Matching a wanted minimum direct gap across crystals of three elements

The task: find one of 8 crystals of three elements whose minimum direct gap is 4.533 eV, within 0.100 eV. We calculate candidates one by one with PBEsol in GPAW with local orbitals. The crystal structures come from an earlier relaxation with PBE.

The mean atomic mass of every candidate is already known. The table lists it.

```
candidate        mean atomic mass (u)
VGaO4 (Pmc2_1)                  30.78
Ga5SbP4 (Imm2)                  59.43
CsInI2 (P-3m1)                 125.38
HfAg4S4 (I-42m)                 82.02
Ta3SbS10 (Pm)                   70.37
CaBeS4 (P2_1/c)                 29.56
Ti2GeO6 (C222)                  29.37
Si2GeO6 (C222)                  24.98
```

Earlier results for crystals of three elements show that those with a higher mean atomic mass mostly have a smaller minimum direct gap. We use this to guide the choice.

First we calculate Ga5SbP4. We get 0.484 eV.

This is too low. So we pick a crystal with a lower mean atomic mass: Si2GeO6, with 24.98 u. It gives 4.509 eV.

That matches the target of 4.533 eV, and we stop here after two runs.